# Finding the biaxial strain in the (001) plane at which Si5GeN8 (I-4) reaches a target volume per atom

At what biaxial strain in the (001) plane does Si5GeN8 (I-4) reach a volume per atom of 10.19 Å³, within 0.01 Å³? Calculations with SevenNet-l3i5 in SevenNet can answer that, as follows. Runs can be set up at -0.8, 0, +0.8 and +1.6 %, but not at any setting other than these.

I started at -0.8 %, which gives 9.96 Å³.

Here it helps to recall that stretching a crystal usually gives it more volume. The value is currently too low, so the next run uses +0.8 % and gives 10.11 Å³.

Fitting a straight line to the last two runs gives roughly +1.65 %. Taking the nearest available setting, +1.6 %, the result is 10.19 Å³.

This result is close enough to 10.19 Å³, and the search ends after three runs.

To keep track, this table collects each run mentioned above in chronological order.

| strain (%) | volume per atom (Å³) |
|---|---|
| -0.8 | 9.96 |
| 0.8 | 10.11 |
| 1.6 | 10.19 |